The target is a change in volume per atom of 3.082 %, within 0.200 %. The candidates are 11 point defects in crystals that contain cadmium. They are calculated one after the other with r2SCAN in the unnamed code.

For each candidate, the distance to the site's neighbours is known from earlier calculations. The table shows these values.

```
candidate,crystal structure,defect,mean distance to neighbours (Å)
Cd5HgO6,C2/m,"Ga-doped, cell of 36 atoms",2.071
CdSbS2Br,C2/m,"Bi-doped, cell of 30 atoms",2.848
ZnCdSeS,P3m1,"Al-doped, cell of 36 atoms",2.364
Mg2ZnCdO4,Cm,"In-doped, cell of 32 atoms",2.206
Ga4CdBi4S,Cm,"Ge-doped, cell of 30 atoms",2.785
CdS,zinc blende,"Ir-doped, cell of 32 atoms",2.376
BeCd3S4,P-43m,"Te-doped, cell of 32 atoms",2.476
Zn3CdTe2SeS,Cm,"Br-doped, cell of 32 atoms",2.841
Cd2SnO4,Pbam,"Al-doped, cell of 28 atoms",1.957
MgZnCd2S4,Pm,6.25% Cl,2.680
Zn5Cd2Se2S5,R3m,25% Sb,2.680
```

We rely on a trend seen in point defects in crystals that contain cadmium. There, the change in volume per atom is mostly larger when the distance to the site's neighbours is larger. The trend applies only to point defects in crystals that contain cadmium.

For the first candidate, MgZnCd2S4 with 6.25% Cl, the change in volume per atom is 1.782 %. Since the result is too low, the next choice is Bi-doped CdSbS2Br, with a larger distance to the site's neighbours of 2.848 Å. The calculation gives 3.523 %. A straight line through the last two results puts the target at a distance to the site's neighbours of about 2.805 Å. Of the remaining candidates, Ge-doped Ga4CdBi4S comes nearest, at 2.785 Å. It gives 0.850 %. By a linear estimate, the target corresponds to a distance to the site's neighbours of about 2.838 Å. Among those left, Br-doped Zn3CdTe2SeS (2.841 Å) is closest. The calculation gives 3.119 %. This is within the tolerance. The search is complete.